This search looks for the biaxial strain in the (0001) plane that brings the volume per atom of Al2GaInSe6 (R3) to 22.4 Å³ within 0.1 Å³. All runs use PBE in GPAW. The available settings are -1.2, 0, +1.2 and +2.4 %, and runs at settings in between are not possible.

At 0 %, the first result is 22.7 Å³.
At present the value is too high. Physics tells us that stretching a crystal usually gives it more volume, so -1.2 % comes next. Its result is 22.4 Å³.
With this result inside the tolerance, no further runs are needed.